The question was at which biaxial strain in the (010) plane the strain normal to the plane of AlGa3P4 (Cm) would come to 1.0 %, with a tolerance of 0.1 %. Calculations with r2SCAN in VASP were used to answer it. Only the settings -2, -1, +1 and +2 % were accessible to the calculations.

The search began with a run at -1 % and a result of 0.6 %.

The next setting followed from physics: a crystal that is stretched in a plane usually gets thinner across it. As the value was too low, we ran -2 %, which gave 1.2 %. Both -2 % and -1 % were run, and their results bracketed 1.0 % without either falling inside the tolerance. The nearer one was -2 %, which gave 1.2 %. Joining the two results by a straight line suggested that the target would be met at about -1.7 %.